The aim is to find the biaxial strain in the (0001) plane at which AlGaInP3 (P3m1) attains a minimum direct gap of 0.90 eV (tolerance 0.01 eV). Calculations with PBEsol in the unnamed plane-wave code are used to answer this. Calculations are available only at the following settings: 0, +1, +2 and +3 %.

At +1 %, the initial calculation yields 0.98 eV.
A second run is needed to find the direction, the first value being too high. It is made at +2 % and gives 0.90 eV.
The value is sufficiently close to the target of 0.90 eV, and the search is complete after two runs.